Our target is a minimum direct gap of 6.037 eV for Cs3LuBr6 (Fm-3m), with a tolerance of 0.009 eV. The setting we vary is the pressure, and each run uses PBE0@PBE in GPAW. The crystal structures were relaxed beforehand with r2SCAN, a different method from the one used for these values. Runs are limited to 0, 0.5, 1 and 1.5 GPa, and no other setting can be chosen.

We start at 1 GPa and obtain 6.100 eV.

The value is too high. With only one run we cannot tell the direction, so we try 1.5 GPa next and get 6.153 eV.

From a straight line through the last two points, the target should lie near 0.41 GPa. The nearest setting we can use is 0.5 GPa, and it gives 6.037 eV.

The result is within the tolerance, which ends the search.